At which strain along [110] under uniaxial stress does the transverse strain of CaSn3 (Cu3Au type) reach −0.231 %, to within 0.050 %? We answer this with PBEsol calculations in VASP. We can run the calculations at -2, -1, +1 and +2 %, and at no other settings.

The first run, at +2 %, gives −0.491 %.
Our value is too low. It is known that a crystal that is stretched in one direction usually shrinks across it. Following that, we try +1 % and obtain −0.241 %.
This result is close enough to −0.231 %, so we stop here.